This part asks at which biaxial strain in the (0001) plane the volume per atom of AlCu2Ag2 (R3m) comes to 14.52 Å³, with a tolerance of 0.03 Å³. To answer this, calculations were run with PBEsol in VASP 6.6.1. Only a fixed set of settings is available for the runs, namely -1.6, -0.8, 0, +0.8 and +1.6 %.

The search starts at 0 %, where the result is 14.39 Å³. Because stretching a crystal usually gives it more volume, and the value at this point is too low, it makes sense to move to +0.8 %. This run gave 14.53 Å³. This meets the target of 14.52 Å³ within the tolerance, and the search ends.